This section describes a search among 12 crystals that contain phosphorus for an effective electron mass of 0.29 mₑ, allowing 0.01 mₑ. Candidates are calculated one at a time with r2SCAN in the unnamed plane-wave code.

Earlier calculations provide the minimum direct gap of every candidate. These values are collected in the following table.

| candidate | structure | minimum direct gap (eV) |
|---|---|---|
| AlGaSbP | P3m1 | 0.7 |
| Ga4SbAsP2 | Amm2 | 0.5 |
| GaB2SbP2 | P3m1 | 0.6 |
| Cd2Sn2AsP3 | C2 | 0.6 |
| Ga4In3P7 | R3m | 1.2 |
| AlInP2 | I-42d | 2.0 |
| AlP | zinc blende | 3.9 |
| Ga5InP6 | P3m1 | 1.3 |
| B6PN5 | Cm | 2.4 |
| Ga4SbAsP2 | Pm | 0.3 |
| Ga2In4As3P3 | P3m1 | 0.4 |
| GaIn4As2P3 | I-4m2 | 0.7 |

Earlier results for crystals that contain phosphorus show that those with a larger minimum direct gap mostly have a larger effective electron mass. We use this to guide the choice among the candidates.

The first candidate is Ga4SbAsP2 (Amm2). Its effective electron mass is 0.08 mₑ.

To raise the value, the next candidate is AlInP2, with a larger minimum direct gap, namely 2.0 eV. Its result is 0.34 mₑ.

A linear estimate based on the last two points places the target at a minimum direct gap of roughly 1.7 eV. We therefore calculate Ga5InP6, whose minimum direct gap of 1.3 eV is closest, and obtain 0.19 mₑ.

Here the search stops with no hit. The rule behind the search, applied to the results gathered so far, calls for a minimum direct gap between 1.3 eV and 2.0 eV. No candidate left untried lies between these bounds. The best result obtained is still that of AlInP2, which gave 0.34 mₑ.